Using LDA in VASP, we look for the biaxial strain in the (001) plane that brings the volume per atom of ZrNbN2 (I4_1/amd) to 11.14 Å³, with a tolerance of 0.03 Å³. The available settings are limited to 0, +1, +2 and +3 %.

Starting at 0 %, the result is 10.96 Å³. Our current value is too low, and stretching a crystal usually gives it more volume. The search therefore moves to +1 %, which gives 11.14 Å³. That is within the tolerance, so the search ends here.